A search of silicon-doped crystals for a target substitution energy

We wish to identify which of 15 silicon-doped crystals comes within 0.300 eV of a substitution energy of -3.528 eV. Each candidate is calculated separately in the unnamed code with r2SCAN.

The table below lists the change in volume per atom of each candidate, as known from earlier calculations.

```
candidate    crystal structure                      defect  change in volume (%)
Ga4In3As2P5                 Cm  Si-doped, cell of 28 atoms                  -0.3
CdSe                  wurtzite  Si-doped, cell of 36 atoms                   0.0
GaIn3BiAs3                Amm2  Si-doped, cell of 32 atoms                  -0.7
PtS                   P4_2/mmc  Si-doped, cell of 32 atoms                   0.3
Ti6AlInC2               P4/mmm  Si-doped, cell of 40 atoms                  -0.6
Rh                         fcc  Si-doped, cell of 27 atoms                  -0.5
AlPt                     P2_13  Si-doped, cell of 32 atoms                  -0.2
AlGa4P2N3                  R3m  Si-doped, cell of 30 atoms                   4.2
Mg2GeO4                 spinel  Si-doped, cell of 56 atoms                  -0.8
AlInB2P4                  Amm2  Si-doped, cell of 32 atoms                  -0.8
ZrAs                  P6_3/mmc  Si-doped, cell of 32 atoms                  -0.1
TaNbAsP                   Imm2  Si-doped, cell of 36 atoms                  -0.2
Sc2Ge2O7                  C2/m  Si-doped, cell of 33 atoms                  -1.5
AlP                  NiAs type  Si-doped, cell of 48 atoms                   0.6
Co2NiS4               I4_1/amd  Si-doped, cell of 28 atoms                   1.3
```

It helps to know a trend seen in earlier results for silicon-doped crystals: a larger change in volume per atom usually comes with a higher substitution energy. We rely on this trend when picking candidates.

For the first run we choose Si-doped CdSe, and obtain 4.314 eV. The result exceeds the target. Following the rule of thumb, we move to a smaller change in volume per atom and calculate Si-doped Sc2Ge2O7, whose change in volume per atom is -1.5 %. The result is -3.660 eV. This crystal therefore meets the target of -3.528 eV, and the search is complete. It took two runs.